Which shear strain between [100] and [001] gives Ba2TiNbO6 (P4/mmm) a mean nearest-neighbour distance of 2.154 Å? A deviation of up to 0.001 Å is accepted. The mean nearest-neighbour distance is calculated with LDA in SIESTA. The choice of setting is limited to 0, +2.25, +4.5 and +6.75 %.

We start at 0 % and get 2.162 Å. The result is too high, and the first run sat at the edge of the range. So only one direction is left. Running +4.5 % gives 2.154 Å. That is within the tolerance, so no further run is needed. Total: two runs.